We look for the biaxial strain in the (0001) plane that brings the strain normal to the plane of SrSn2As2 (R-3m) to 0.72 %, to within 0.10 %, with PBEsol calculations run in VASP. No setting other than -1.6, -0.8, +0.8 and +1.6 % can be run.

We start at +0.8 % and obtain -0.74 %. So far the result is too low, and a crystal that is stretched in a plane usually gets thinner across it. The search therefore moves to -1.6 % and obtains 1.51 %.

A linear estimate based on the last two runs gives about -0.76 %. The closest setting available is -0.8 %, with 0.75 %. That meets the target 0.72 % within the tolerance. Search complete after three runs.